**Finding the biaxial strain in the (001) plane that gives SiGe3Sn4 (Cm) a chosen strain normal to the plane**

For SiGe3Sn4 (Cm), I searched for the biaxial strain in the (001) plane that gives a strain normal to the plane of -1.136 % within 0.300 %, using calculations with PET-OMAD-S in UPET 0.3.1. I could only run the calculations at -3, -1.5, +1.5 and +3 %.

At -3 %, where I began, the value came out as 2.627 %.

Because a crystal that is stretched in a plane usually gets thinner across it, and my value was too high, I tried -1.5 % next and obtained 1.311 %.

A straight line through the last two runs reaches the target at about +1.3 %. The nearest setting I could use was +1.5 %, and it gave -1.257 %.

Because this result is within the tolerance of the target, I did not need any further runs.